At what biaxial strain in the (001) plane does the density of In4Se3S3 (P2/m) reach 5.53 g/cm³, within 0.02 g/cm³? We answer this with r2SCAN+D3(BJ) calculations in VASP. Only a fixed set of settings can be run: -3, -1.5, 0, +1.5 and +3 %.

At 0 %, the first run gives 5.41 g/cm³. The last value was too low. Since stretching a crystal usually lowers its density, the right move is toward -1.5 %. The result there is 5.52 g/cm³. That is within the tolerance, so the search stops here.